Which biaxial strain in the (0001) plane gives TiCd2SnO6 (R3) a minimum direct gap of 3.131 eV, within 0.020 eV? This is determined with LAK in VASP. Before these calculations, each structure was relaxed with r2SCAN. No settings other than -1, 0, +1 and +2 % are available for runs.

Starting at -1 % gives 3.246 eV. Run one, at the limit of the range, gave too high a value, which leaves the settings on one side. Of these, 0 % is next and yields 3.169 eV. The change was in the right direction but insufficient, so +1 % is next: 3.072 eV. No setting meets the tolerance. The target of 3.131 eV lies between the results for the neighbouring settings 0 % and +1 %, but neither is close enough. The closer is 0 %, with 3.169 eV. A straight line between the two reaches the target at about +0.4 %.